Which of 13 crystals that contain zirconium has an elastic constant C33 of 410 GPa, within 10 GPa? We calculate the elastic constant C33 for one candidate at a time, with PBE in VASP 6.6.1. Here is the volume per atom of each candidate, as found in earlier calculations.

```
candidate   structure  volume per atom (Å³)
ZrNiRuSi2       I-4m2                14.698
Zr2Co2BiSb        R3m                19.480
BaSrZr2O6      P4/mmm                14.872
ZrGeN2           R-3m                13.106
ZrAl3          I4/mmm                17.470
ZrSnTe         P4/nmm                24.711
Zr4CuHg        P4/mmm                20.960
Zr2Co2SbAs        R3m                17.760
SrZr2SnO6      P4/mmm                14.544
ZrRuSi2        P4/mmm                15.289
Zr2CuOs        P4/mmm                17.646
ZrB2           P6/mmm                10.289
Zr3Si3N8           R3                12.028
```

Earlier results show a rule for crystals that contain zirconium: if the volume per atom is larger, the elastic constant C33 is mostly lower. The choice follows this rule.

1. The first candidate is BaSrZr2O6, with an elastic constant C33 of 300 GPa.
2. Too low. We pick a crystal with a smaller volume per atom, ZrB2 (10.289 Å³), and get 433 GPa.
3. Draw a straight line through the last two results: it reaches the target at a volume per atom of about 11.082 Å³. Among those left, Zr3Si3N8 with 12.028 Å³ is nearest. Its result is 360 GPa.

Here the search finds nothing. Going by the results and by the rule that guided the search, the volume per atom of the wanted crystal should lie between 10.289 Å³ and 12.028 Å³. No untried candidate has a volume per atom in that range. Of all results, the one for ZrB2 came closest, at 433 GPa.